At which biaxial strain in the (0001) plane does Cr2Mo4CN5 (P3m1) attain a volume per atom of 8.84 Å³ (tolerance 0.03 Å³)? This is addressed with PBEsol calculations performed in VASP 6.6.1. Calculations are available only at the following settings: -3.6, -2.4, -1.2 and 0 %.

Starting at 0 %, the calculation returns 9.24 Å³. The result so far is too high. Given that stretching a crystal usually gives it more volume, -2.4 % is chosen next and yields 8.93 Å³. The linear estimate is -3.1 %. The nearest setting, -3.6 %, is calculated next and gives 8.78 Å³. Neither -3.6 % nor -2.4 %, two neighbouring settings whose results enclose the target of 8.84 Å³, comes within the tolerance. -3.6 % is closest, with 8.78 Å³. By linear interpolation, the target would be reached at about -3.1 %.